**Searching crystals that contain hafnium for a wanted band gap**

We're looking through 10 crystals that contain hafnium for a band gap of 1.6 eV, with a tolerance of 0.1 eV. The band gap of each candidate is calculated with SCAN in VASP 6.6.1 as we go. Just so it's clear where the structures come from, they had been relaxed with HSE06 beforehand, not with the method used for these values.

What we have to start with is the mean atomic mass of each one:

<table>
<tr><th>candidate</th><th>mean atomic mass (u)</th></tr>
<tr><td>Zr2HfTiS4O4 (C2)</td><td>50</td></tr>
<tr><td>HfPb2Se4 (I4/mmm)</td><td>130</td></tr>
<tr><td>HfSiO4 (F-43m)</td><td>45</td></tr>
<tr><td>Zr2HfTiS6O2 (C2)</td><td>53</td></tr>
<tr><td>Zr2HfTiO8 (C222)</td><td>45</td></tr>
<tr><td>Zr2HfTiS2O6 (C2)</td><td>47</td></tr>
<tr><td>Ba2HfSe4 (I4/mmm)</td><td>110</td></tr>
<tr><td>Zr2HfTiO8 (Cmm2)</td><td>45</td></tr>
<tr><td>Zr2HfTiS8 (C222)</td><td>55</td></tr>
<tr><td>BaHfAl2O6 (R32)</td><td>47</td></tr>
</table>

We can lean on earlier results here. For crystals that contain hafnium, a higher mean atomic mass mostly comes with a smaller band gap.

The search opens with Zr2HfTiS8, with a band gap of 0.4 eV. This undershoots. The search turns to HfSiO4, whose mean atomic mass is lower at 45 u. The result is 5.3 eV. Taking a straight line through the last two results, the target lands at a mean atomic mass near 53 u, so we try Zr2HfTiS6O2, at 53 u, and get 1.1 eV. If the change between the last two results were linear, the target would sit at a mean atomic mass of about 52 u. Among those left, Zr2HfTiS4O4 is closest at 50 u. It gives 0.9 eV. So Zr2HfTiS4O4 is a step the wrong way, which tells us there's more to this than the mean atomic mass. To raise the value, a candidate with a lower mean atomic mass was selected. Zr2HfTiS2O6, with 47 u, gave 1.6 eV. This is the crystal that meets 1.6 eV, and we stop.